For HfAlC2 (R-3m), the biaxial strain in the (0001) plane yielding a volume per atom of 11.145 Å³ to within 0.020 Å³ is sought. LAK calculations with VASP 6.6.1 are used for this purpose. No settings other than -1, 0, +1 and +2 % were available for the calculations.

At 0 %, a value of 11.298 Å³ is obtained. The current value was too high. Given that stretching a crystal usually gives it more volume, a run at -1 % was carried out, and 11.157 Å³ was found. The target of 11.145 Å³ is thus met within the tolerance, and no further runs were required.